The aim is to find the strain along [0001] under uniaxial stress at which the density of TaNbC2 (R-3m) equals 10.85 g/cm³, within a tolerance of 0.01 g/cm³. The calculations use MACE-MPA-0 in MACE. The set of settings at which calculations were possible is limited to 0, +0.75, +1.5 and +2.25 %.

The search begins at 0 %, where the value obtained is 10.92 g/cm³. The value obtained so far is too high. Since stretching a crystal usually lowers its density, the next run uses +1.5 %, which gives 10.85 g/cm³. With this result inside the tolerance, the search is complete after two runs.